Let's find which biaxial strain in the (100) plane brings the lattice thermal conductivity at 300 K of RuAs2 (Pnnm) to 27.8 W/(m K), within 0.3 W/(m K). The calculations use PET-OMat-S in UPET 0.3.1. The set of possible runs is limited to -2.25, -1.5, -0.75 and 0 %.

Starting at -2.25 %, the result is 32.4 W/(m K). So the opening run was at the edge of the range, and it gave too high a value. There is no room to go further out, which means every remaining candidate is on one side. We take -0.75 % next and get 28.7 W/(m K).

The last step helped but didn't get us there, so we push on to 0 %, which gives 27.2 W/(m K). The search stops with no setting found. The two neighbours -0.75 % and 0 % bracket the target, 27.8 W/(m K), but both results are outside the tolerance. We report 0 % as the closest, at 27.2 W/(m K), and note that a straight line between the two results reaches the target at about -0.30 %.